Finding the pressure that gives Na2SeO (P-6m2) the wanted lattice parameter a

For Na2SeO (P-6m2), we search for the pressure that gives a lattice parameter a of 4.1628 Å, within 0.0100 Å. Each run uses BLYP in SIESTA. Only 0, 2.5, 5 and 10 GPa are available as settings for the runs.

The first run, at 2.5 GPa, gives 4.2407 Å.

The current value is too high. Physics tells us that pressure usually shortens the lattice parameters. On that basis we pick 5 GPa next and get 4.1654 Å. With this result inside the tolerance, the search is complete.